# Finding a crystal with a given band gap among crystals of three elements

Goal: a band gap of 0.87 eV (tolerance 0.10 eV) among 14 crystals of three elements. Method: TASK in GPAW, one candidate per run. Structural relaxation was done separately, with PBEsol, before these runs.

The candidates and their known mean atomic mass are as follows.

| candidate | mean atomic mass (u) |
|---|---|
| CuScO2 (R-3m) | 35 |
| ZnPbS2 (Cm) | 84 |
| Hg4TeSe3 (P-43m) | 146 |
| GePb2S3 (P-3m1) | 97 |
| Al3SbP2 (I-4m2) | 44 |
| ZnCr2O4 (I4_1/amd) | 33 |
| CoAgO2 (R-3m) | 50 |
| YNiSb (half-Heusler) | 90 |
| Mg4TeS3 (Cm) | 40 |
| GaInO3 (R-3) | 47 |
| Cd6SeS5 (P3m1) | 76 |
| Mg3ZnTe4 (Cm) | 81 |
| PdTeS (Pca2_1) | 89 |
| TiNiGe (half-Heusler) | 60 |

Among crystals of three elements, earlier results indicate that a higher mean atomic mass usually comes with a smaller band gap. This tells me which candidate to try.

I started with ZnPbS2 and obtained 1.96 eV.

Since the value exceeds the target, I took GePb2S3, whose mean atomic mass is higher at 97 u. The result was 0.80 eV.

That matches the target of 0.87 eV within the tolerance, so this is the crystal I was after.